Using PBEsol in VASP 6.6.1, runs at several settings of the biaxial strain in the (0001) plane are made until the density of W2Mo5N7 (P-6m2) lies within 0.020 g/cm³ of 10.766 g/cm³. The available settings are limited to 0, +1, +2 and +3 %.

At 0 %, the first run yields 11.235 g/cm³. It is known that stretching a crystal usually lowers its density. With the value so far too high, the search moves to +1 %, which yields 11.080 g/cm³.

Drawing a straight line through the last two results gives about +3.0 % for the target. We use +3 %, the nearest available setting, and obtain 10.779 g/cm³. The result lies within the tolerance, so the search stops here.